Calculations with LDA in VASP are used to determine the strain along [0001] under uniaxial stress at which Nb3Co7Mo3 (R3m) reaches a volume per atom of 12.546 Å³, allowing a deviation of 0.010 Å³. Calculations are available only at -2, -1, 0, +1 and +2 %, so the answer can be given only in terms of these settings.

The first setting tried is 0 %, which gives 12.424 Å³. The value obtained so far is too low, and since stretching a crystal usually gives it more volume, the next run was placed at +2 %, which gave 12.547 Å³. The run at +2 %, with 12.547 Å³, meets the target of 12.546 Å³, and the search ends after two runs.